The question in this part is which of 14 crystals that contain selenium has a minimum direct gap of 3.004 eV, within 0.060 eV, where the minimum direct gap is calculated for one candidate at a time with SCAN in VASP 6.6.1. Before these calculations, the structures of the crystals had been relaxed with a different method, r2SCAN+rVV10. Since the mean atomic mass is already available for every candidate, it is given in the following table.

```
candidate   structure  mean atomic mass (u)
Ga2Se3           Pnma                 75.27
GeSnSeS        P2_1/m                 75.59
SnSe             Pnma                 98.84
ZnSeO4         I4_1/a                 34.72
Sc2Se3           Pnma                 65.37
Ge2TeSe        Pmn2_1                 87.96
Ge4TeSe3           Pm                 81.88
Mo4Te4Se3S         Cm                 96.93
ScGeSbSe4         R3m                 79.32
W3Te4Se2         P3m1                135.54
GePbSe2          P4mm                109.44
Mn2P2Se3S3         R3                 50.49
WMoSe4          P-6m2                 99.28
Ni2P2Se3S3         R3                 51.24
```

Among crystals that contain selenium, previous results suggest that when the mean atomic mass is higher, the minimum direct gap is mostly smaller, so this relation was used to select candidates.

The first calculation was done for W3Te4Se2, and the result is 0.350 eV. Because the last result is too low, Mn2P2Se3S3 was taken next, as its mean atomic mass of 50.49 u is lower, and the calculation gives 1.761 eV. The value is below the target, so the search moves to a candidate with a lower mean atomic mass. This is ZnSeO4, whose mean atomic mass is 34.72 u, and it gives 3.043 eV. That is within the tolerance, which identifies this crystal as the one being searched for.